# Target minimum direct gap among films that contain silicon

The aim is to find, among 10 films that contain silicon, a crystal whose minimum direct gap is 1.866 eV within 0.100 eV. Each candidate is calculated in turn with PBE in the unnamed code.

The table below gives the mean nearest-neighbour distance of each candidate. All values come from earlier calculations.

```
candidate          crystal structure                    film  mean nearest-neighbour distance (Å)
MgSiO3(001)                     C2/m                  22.2 Å                               1.7067
Si2SnO6(001)                       –  8 Å, Sn at the surface                               1.8082
Si2GeC(11-20)                    R3m                   3.4 Å                               1.9384
Si3GeSn2C4(11-20)               P3m1                   3.4 Å                               1.9294
SiGeN2O(010)                      Cm                   6.0 Å                               1.6912
SiGe6C(11-20)                   P3m1                   3.9 Å                               2.2097
Si3Ge3Sn2C2(010)                  Cm                   3.8 Å                               2.0463
LiSiNO(100)                   Pca2_1                   7.9 Å                               1.6958
K2SiPbTe4(010)                  C2/m                   6.3 Å                               2.8993
SnSiO4(100)                  P-42_1m                   9.1 Å                               1.7641
```

Earlier results for films that contain silicon show that those with a larger mean nearest-neighbour distance mostly have a smaller minimum direct gap. This guides the choice among the candidates. The first candidate is Si2GeC(11-20), with a minimum direct gap of 0.937 eV. Too low a result calls for a smaller mean nearest-neighbour distance. The candidate LiSiNO(100), at 1.6958 Å, gives 3.533 eV. A linear estimate gives a mean nearest-neighbour distance of about 1.8516 Å. Among the remaining candidates, Si2SnO6(001) comes closest at 1.8082 Å. It gives 0.217 eV. Drawing a straight line through the last two results gives a mean nearest-neighbour distance near 1.7523 Å. SnSiO4(100), with a mean nearest-neighbour distance of 1.7641 Å, is the nearest candidate left and yields 1.908 eV. This value is within the tolerance. The search ends with this crystal, after four runs.